Which of 9 crystals that contain oxygen has a density of 6.470 g/cm³, within 0.070 g/cm³? The density is calculated for one candidate at a time with PBEsol in Quantum ESPRESSO. Known values of the mean atomic mass for the candidates are as follows.

| candidate | structure | mean atomic mass (u) |
|---|---|---|
| Li2TiMoO4 | P-6m2 | 27.7 |
| Ga2O3 | Ia-3 | 37.5 |
| LaYTi2O6 | Fm-3m | 42.0 |
| CaSO4 | I4_1/a | 22.7 |
| InCu3O2 | R-3m | 56.2 |
| CaZn3O4 | P-43m | 37.5 |
| NaAuH2O2 | Pm | 42.3 |
| BaSiSO6 | F-43m | 32.6 |
| In6WO12 | R-3 | 56.0 |

In earlier results for crystals that contain oxygen, those with a higher mean atomic mass mostly also had a higher density. This trend is used to decide which candidate to try next. The first run is for Ga2O3 and gives 6.202 g/cm³. The result lies below the target, which points to a higher mean atomic mass. The next candidate is LaYTi2O6, with 42.0 u, and it gives 5.988 g/cm³. The result for LaYTi2O6 moved away from the target, against the rule of thumb, so the mean atomic mass is not all that counts. The search continues. Because the last result falls short of the target, In6WO12 is taken next for its higher mean atomic mass of 56.0 u. Its result is 7.592 g/cm³. The straight line through the two latest results reaches the target at a mean atomic mass near 46.2 u, so NaAuH2O2, at 42.3 u the nearest remaining choice, is calculated next. It gives 6.505 g/cm³. The result matches the target of 6.470 g/cm³ within the tolerance, and this crystal is the one sought. The search ends after four runs.